Target: a mean nearest-neighbour distance of 2.1201 Å ± 0.0010 Å for PbZrO3 (Amm2). The setting varied is biaxial strain in the (001) plane, and each run is a PBE calculation in VASP. The available settings are limited to -2.4, -1.2, 0, +1.2 and +2.4 %.

The search begins at -1.2 %, which yields 2.1061 Å. The current value is too low, and stretching a crystal usually moves its atoms apart. The search therefore continued with 0 %, which produced 2.1134 Å. On a straight-line estimate the target falls at about +1.1 %, so the next run is at the nearest setting, +1.2 %. It gives 2.1206 Å. As this is close enough to the target of 2.1201 Å, no further runs were needed.